Target: a mean nearest-neighbour distance of 2.244 Å for V2InC (P6_3/mmc), within 0.002 Å. To get there, the biaxial strain in the (0001) plane is changed and each run is calculated in Quantum ESPRESSO with PBEsol. Runs can be done only at -3, -1.5, 0, +1.5 and +3 %.

Run 1, at 0 %, yields 2.233 Å. Current value too low. As stretching a crystal usually moves its atoms apart, +3 % is the setting to try now. It gives 2.248 Å. The last two runs, joined by a straight line, put the target near +2.2 %. Next is +1.5 %, the nearest available, with 2.243 Å. Close enough to 2.244 Å. Stopped after three runs.